## Tuning Cr2AlB2 (Cmmm) to a chosen mean nearest-neighbour distance by varying the biaxial strain in the (100) plane

For Cr2AlB2 (Cmmm), we look for the biaxial strain in the (100) plane at which the mean nearest-neighbour distance comes to 2.018 Å within 0.001 Å. All runs use PBEsol and are done in SIESTA 5.4.2. Runs can be done at -1, -0.5, 0, +0.5 and +1 %, but not at any setting in between or beyond.

At -1 %, the first result is 2.008 Å. The value we have is too low, and we know that stretching a crystal usually moves its atoms apart. That points us to 0 %. This run gives 2.015 Å. A straight line through the last two runs reaches the target at about +0.43 %. The nearest available setting is +0.5 %, which gives 2.018 Å. This result is close enough, so no further runs are needed.